Finding the strain along [100] under uniaxial stress at which Ga2Tl2Te3Se (Fmm2) reaches a given mean nearest-neighbour distance

We want to find the strain along [100] under uniaxial stress that brings the mean nearest-neighbour distance of Ga2Tl2Te3Se (Fmm2) to 2.7464 Å, with a tolerance of 0.0020 Å, using LDA calculations in CP2K 2026.2. In this exercise the calculations can be carried out only at the settings -1.5, -0.75, 0, +0.75 and +1.5 %, so the answer must be chosen from among these values.

Starting at +0.75 %, we find 2.7389 Å. So far the value is too low. Since stretching a crystal usually moves its atoms apart, the next setting should lie on the side that corrects this, and we therefore try +1.5 %, which gives 2.7474 Å. The result lies within the tolerance, and the search for 2.7464 Å is complete after two runs. An interpolation between the runs places the exact value of 2.7464 Å at about +1.412 %.